Here the task was to find, among 11 films with (100) faces, a crystal with an electron affinity of 2.3 eV (tolerance 0.1 eV). We worked through them one by one with LAK calculations in VASP. The structures we used had already been relaxed with PBEsol, a different method from the one used here. The table below gave the band gap for every candidate, taken from earlier calculations.

```
candidate,crystal structure,film,band gap (eV)
ZrO2(100),P4_2/nmc,3.6 Å,4.1
In2TeS(100),Pmn2_1,8.4 Å,1.2
ZrHfO4(100),P2_1,10.1 Å,3.9
AlGa2Sb2As(100),Imm2,8.5 Å,0.9
MgPbO2(100),P4/nmm,6.0 Å,1.9
Al2Ga2SbP2Cl3(100),–,"10 Å, Sb at the surface",1.8
Hf2SeO3(100),–,"10 Å, Se at the surface",1.3
BaSeS3(100),P2_1/m,16.3 Å,1.6
Al2O3(100),–,"12 Å, Al at the surface",5.3
Ag2GeS3(100),Cmc2_1,5.8 Å,2.1
BaIF(100),P4/nmm,13.8 Å,4.3
```

Among films with (100) faces, earlier results showed a larger band gap mostly going with a smaller electron affinity, and that guided which candidate we picked.

The search began with AlGa2Sb2As(100), at 4.0 eV. It was too high, so we went for a crystal with a larger band gap. That was ZrHfO4(100), at 3.9 eV, and it came out at 3.6 eV. To bring the value down, the next pick had a larger band gap. It was Al2O3(100), whose band gap was 5.3 eV, and the result was 2.0 eV. That was too low, so the next crystal had a smaller band gap. It was BaIF(100), with 4.3 eV, and it gave 1.1 eV. The result for BaIF(100) moved away from the target, against the rule of thumb, so band gap was not all that mattered. We went on with the search. With the result below the target, we chose ZrO2(100), which had a smaller band gap at 4.1 eV, and got 2.3 eV. So this was the crystal we had been looking for.